The question is which share of Rh replaced by Pt brings the volume per atom of Rh (fcc) to 15.22 Å³, within 0.08 Å³. Calculations with PBE in the unnamed plane-wave code answer it. Runs are possible only at 0, 37.5, 62.5, 75 and 100 %.

The search starts at 62.5 %. The result is 15.04 Å³. This undershoots the target. A second setting, 37.5 %, tests the direction. The result is 14.63 Å³. Fitting a straight line to the last two points puts the target at about 73 %. The run at 75 %, the nearest option, gives 15.24 Å³. The result lies within the tolerance. No further runs are needed.

The runs are collected below. They are listed in the order they were carried out.

| share replaced (%) | volume per atom (Å³) |
|---|---|
| 62.5 | 15.04 |
| 37.5 | 14.63 |
| 75 | 15.24 |